We want the volume per atom of AlGa7P8 (P3m1) to come to 19.0 Å³, give or take 0.1 Å³, by changing the biaxial strain in the (0001) plane. Each run is a calculation with PET-MAD-S 1.6+D3(BJ) in UPET 0.3.1. Only the following settings are available for runs: -3, -2, -1 and 0 %.

The first run, at 0 %, gives 20.0 Å³. Our current result is too high. We know that stretching a crystal usually gives it more volume, and this tells us to move to -2 %. There the value is 19.4 Å³. If the value changes linearly, the target lies at about -3.3 %. So we take -3 %, the nearest setting, and find 19.0 Å³. The value falls within the tolerance, so no further runs are needed. In all, the search took three runs.